## Locating the isotropic strain at which CuCrO2 (R-3m) attains a given pressure

A series of PBEsol calculations in the unnamed code was undertaken to establish the isotropic strain at which the pressure of CuCrO2 (R-3m) lies within 1 GPa of -8 GPa. The available settings are limited to -2.53, -1.4, -0.9 and +1.64 %, and calculations at intermediate values are not possible.

The initial run was made at -1.4 % and produced 9 GPa. It is established that compressing the lattice raises the pressure. Given that the value so far is too high, the next setting to examine is -0.9 %, and its result is 6 GPa.

On a straight-line estimate through the last two results, the target lies at about +1.43 %. The next run was therefore made at +1.64 %, the nearest possible setting, and gave -8 GPa. The tolerance is met, and the search is accordingly closed.